## Among crystals of three elements, one crystal with the wanted mean nearest-neighbour distance

Which of 12 crystals of three elements has a mean nearest-neighbour distance of 2.22 Å, within 0.04 Å? The mean nearest-neighbour distance is calculated with r2SCAN in VASP 6.6.1, one candidate at a time.

The table below gives the known mean atomic mass of every candidate.

| candidate | structure | mean atomic mass (u) |
|---|---|---|
| ZrTi4N5 | I4/m | 35.3 |
| TaGaPt | half-Heusler | 148.6 |
| VPb2O4 | I4/mmm | 75.6 |
| GePb3Te4 | R3m | 150.6 |
| Co3Ru2Si10 | I4/mmm | 44.0 |
| TlPbI3 | cubic perovskite | 158.5 |
| NaBiTe2 | R-3m | 121.8 |
| TaNb5N6 | Amm2 | 60.8 |
| CuAuSn | I4/mmm | 126.4 |
| Cr3Mo3Sn2 | R32 | 85.2 |
| Si2GeO6 | Cm | 25.0 |
| Ta2Nb3N5 | Cm | 71.1 |

For crystals of three elements, earlier work suggests a general tendency: where the mean atomic mass is higher, the mean nearest-neighbour distance is mostly larger as well. The search makes use of this. Calculated first, TaGaPt has a mean nearest-neighbour distance of 2.61 Å. The result exceeds the target, and the search turns to a lower mean atomic mass. The choice is NaBiTe2, at 121.8 u, which yields 3.18 Å. The outcome for NaBiTe2 runs against the rule of thumb and takes the value away from the target. Other factors besides the mean atomic mass must play a part, and the search continues. With the value above the target, Si2GeO6 is chosen for its lower mean atomic mass of 25.0 u. Its result is 1.80 Å. A linear estimate from the last two results gives a mean atomic mass of about 54.5 u. TaNb5N6 is nearest among those left. Its mean atomic mass is 60.8 u, and it gives 2.22 Å. The result identifies this crystal as the one sought, which concludes the search.